At which share of Ag replaced by Pd does the lattice parameter a of CoAg (R-3m) reach 2.682 Å, within 0.003 Å? We answer this with calculations using EAM in LAMMPS. The available settings are 0, 25, 50, 75 and 100 %. Values between them cannot be run.

At 100 %, the first run gives 2.666 Å.

The result of the first run, made at the edge of the range of settings, was below the target. This leaves settings on one side only. Of these, 75 % is run next, with the result 2.682 Å.

The result meets the target of 2.682 Å within the tolerance. The search stops here.